# Screening crystals that contain sulfur for a given minimum direct gap

Using r2SCAN in VASP, the minimum direct gap is calculated for candidates from a set of 14 crystals that contain sulfur, one after another, until one reaches 2.555 eV within 0.080 eV. The crystal structures were relaxed beforehand with a different method, PBEsol.

The mean atomic mass of each candidate is already known and is listed in the table below.

<table>
<tr><th>candidate</th><th>mean atomic mass (u)</th></tr>
<tr><td>Mg3Zn5SeS7 (P3m1)</td><td>43.95</td></tr>
<tr><td>Zn3Hg2SeS4 (R3m)</td><td>80.45</td></tr>
<tr><td>ZnBeS2 (P-6m2)</td><td>34.63</td></tr>
<tr><td>Cd5SeS4 (R3m)</td><td>76.93</td></tr>
<tr><td>MgCdS2 (P3m1)</td><td>50.21</td></tr>
<tr><td>Pb6Te3Se2S (C2/m)</td><td>151.33</td></tr>
<tr><td>ZrCu2PbS4 (Pm)</td><td>69.22</td></tr>
<tr><td>CdSnSeS (R3m)</td><td>85.54</td></tr>
<tr><td>Zn5SeS4 (R3m)</td><td>53.41</td></tr>
<tr><td>Mg2SeS (R-3m)</td><td>39.91</td></tr>
<tr><td>BaHfS3 (P4mm)</td><td>82.40</td></tr>
<tr><td>Cd4TeSeS2 (P-4m2)</td><td>90.04</td></tr>
<tr><td>Pb6TeS5 (P3m1)</td><td>127.59</td></tr>
<tr><td>MgZn2Se2S (Cmc2_1)</td><td>57.51</td></tr>
</table>

The choice is guided by earlier results for crystals that contain sulfur, in which a higher mean atomic mass was mostly accompanied by a smaller minimum direct gap. The first calculation is made for CdSnSeS and yields 1.438 eV. The result lies below the target, so the search turns to MgCdS2, whose mean atomic mass of 50.21 u is lower. Its calculated value is 2.542 eV. Since this result is within the tolerance of the target value, the search among the candidates is complete.